## Target ionisation energy of SnS2 (single layer) and the corresponding biaxial strain in its plane

The question is at which biaxial strain in its plane the ionisation energy of SnS2 (single layer) comes to 7.855 eV, within 0.010 eV. It was answered by calculations with PBE0@PBE using GPAW. The crystal structures had previously been relaxed with LDA. Results can be obtained at 0, +0.75, +1.5 and +3 %, and at no other settings.

At +0.75 %, the first calculation yielded 7.699 eV. As the value was too low and the direction of change was not yet known, a second run was made at 0 %. It gave 7.637 eV. A linear estimate from the last two runs places the target near +2.64 %. The run was made at +3 %, the closest setting available, and gave 7.858 eV. The value agrees with the target of 7.855 eV within the tolerance, and the search was therefore stopped after three runs.

The table below gives every run in the sequence in which it was carried out.

```
strain (%),ionisation energy (eV)
0.75,7.699
0,7.637
3,7.858
```